The aim here is to find, among 15 point defects in crystals that contain zirconium, one with a defect formation energy of 1.812 eV to within 0.300 eV. Each candidate is calculated in turn using SevenNet-l3i5 in SevenNet.

Earlier calculations give the maximum shift of a host atom of each candidate, as listed below.

```
candidate,crystal structure,defect,max. shift of a host atom (Å)
ZrSi5N8,I-4,"N vacancy (next to 3 Si), cell of 27 atoms",0.19
ZrHf3O8,Amm2,"Hf interstitial, cell of 25 atoms",0.22
ZrTaS4,–,"S-on-Ta antisite, sheet, cell of 36 atoms",0.18
Zr4Pd2O,Fd-3m,"H interstitial, cell of 29 atoms",0.04
ZrTa2C3,I4/mmm,"Zr vacancy, cell of 29 atoms",0.07
Ba3Zr2O7,I4/mmm,"O vacancy (site 1 of 3), cell of 23 atoms",0.22
Zr2As3Se,P4mm,"Zr vacancy (next to 8 As and 1 Se), cell of 23 atoms",0.09
ZrCr2,cubic Laves,"Cr vacancy, cell of 23 atoms",0.06
ZrTiSi4,P2/c,"O interstitial, cell of 37 atoms",0.43
ZrSiO4,F-43m,"Si vacancy, cell of 23 atoms",0.77
ZrTaN2,P-6m2,"Ta-on-Zr antisite, cell of 36 atoms",0.03
Zr2Hf2CN3,P-3m1,"N-on-C antisite, cell of 32 atoms",0.02
ZrAlWC,P-6m2,"Zr vacancy, cell of 31 atoms",0.08
ZrTi3Si8,Cm,"Si vacancy (site 4 of 6), cell of 23 atoms",0.13
ScZr2InN4,R3m,"Zr vacancy (site 2 of 2), cell of 31 atoms",0.12
```

Earlier results for point defects in crystals that contain zirconium show that those with a larger maximum shift of a host atom mostly have a higher defect formation energy, which helps guide the choice here.

1. Our first calculation, for the Zr vacancy in ZrAlWC, yields 3.169 eV.
2. Too high, so a smaller maximum shift of a host atom is called for. The next choice is the N-on-C antisite in Zr2Hf2CN3, at 0.02 Å, and it yields −1.927 eV.
3. From a linear estimate based on the last two results, the target lies at a maximum shift of a host atom of about 0.06 Å. Among those left, the Cr vacancy in ZrCr2 is nearest (0.06 Å) and gives 1.992 eV.

This is the crystal we were looking for, so the search stops here.